### How to search crystals that contain manganese for a target maximum atomic spin moment

The task is to pick, from 10 crystals that contain manganese, a crystal whose maximum atomic spin moment is 3.7 μB, give or take 0.1 μB. Each candidate is calculated in turn with r2SCAN, using the unnamed code. The following table gives one value per candidate: its volume per atom, as found in earlier calculations.

```
candidate           structure  volume per atom (Å³)
MnHgO3       cubic perovskite                10.634
MnFe2Ni6Pt3              Pmm2                12.354
MnPd2Ge               Heusler                14.798
Mn2Fe3Pd7                Fmmm                14.463
La2Mn2Se2O3            I4/mmm                17.973
Na6MnCl8                Fm-3m                23.183
MnPdO2                   R-3m                11.545
SrMn2BiO6                I4mm                11.600
MnNi4Pd2Pt               P4mm                12.779
MnCoIrSi                F-43m                12.361
```

Earlier results for crystals that contain manganese show that those with a larger volume per atom mostly have a larger maximum atomic spin moment as well. We can use this to guide our choice among the candidates.

First we take MnCoIrSi, for which the maximum atomic spin moment is 3.4 μB. Since the value is too low, a crystal with a larger volume per atom is chosen next. This is Mn2Fe3Pd7, with 14.463 Å³, and it gives 4.1 μB. A linear estimate from the last two results suggests a volume per atom of about 13.262 Å³. Among the crystals still left, MnNi4Pd2Pt is nearest, at 12.779 Å³. Its result is 3.8 μB. This matches the target of 3.7 μB, so this crystal is the one we were looking for. The search took three runs.